**Search among crystals of space group P-4m2 for a specified Debye temperature**

A crystal with a Debye temperature of 477 K, within 10 K, was searched for among 13 crystals of space group P-4m2. To this end, the Debye temperature was computed with the unnamed plane-wave code, using r2SCAN, for one candidate at a time.

For each candidate, the mean atomic mass is already known and is given in the table below.

| candidate | mean atomic mass (u) |
|---|---|
| Ga2SbAs | 84 |
| Al3CuP2S2 | 34 |
| Ga2SbP | 73 |
| ScAlN2 | 25 |
| Al2SbAs | 63 |
| HgZnTe2 | 130 |
| ZnSiP2 | 39 |
| Gd2O3 | 72 |
| Ge3C | 57 |
| Si3Ge | 39 |
| Ga3CuAs2Se2 | 73 |
| Al2PN | 25 |
| Al3CuP2Se2 | 46 |

For crystals of space group P-4m2, earlier results indicate that the Debye temperature is mostly lower when the mean atomic mass is higher. This relation was applied in selecting the candidates. A value of 398 K was obtained for the first candidate, Al3CuP2Se2. Since the value fell short of the target, Al3CuP2S2, with a lower mean atomic mass of 34 u, was calculated next, yielding 479 K. This crystal is therefore the one that was sought, and the search was ended.